Finding the strain along [001] under uniaxial stress that gives VO2 (rutile) a chosen net spin moment per atom

The net spin moment per atom of VO2 (rutile) is to be brought to 0.300 μB, within 0.008 μB, by choosing the strain along [001] under uniaxial stress. LDA calculations in SIESTA are used. Runs can be made at -2, -1, 0, +1 and +2 % only.

The first run, at −2 %, gives 0.000 μB. A result that is too low at an extreme setting leaves settings on one side only. The search therefore continued with −1 %. This run gave 0.203 μB. The direction was right, but the step was too short. A run at 0 % follows. The result is 0.250 μB.

By a linear estimate, the target lies at about +1.1 %. The run is made at +1 %, the nearest possible setting. It yields 0.279 μB. The last two runs define a straight line. It meets the target at about +1.7 %. The next run is at +2 %, the nearest setting. The result is 0.298 μB. The value is within the tolerance of the target, so the search stopped.

All runs are given in the following table. They appear in the order in which they were made.

```
strain (%),net moment per atom (μB)
-2,0.000
-1,0.203
0,0.250
1,0.279
2,0.298
```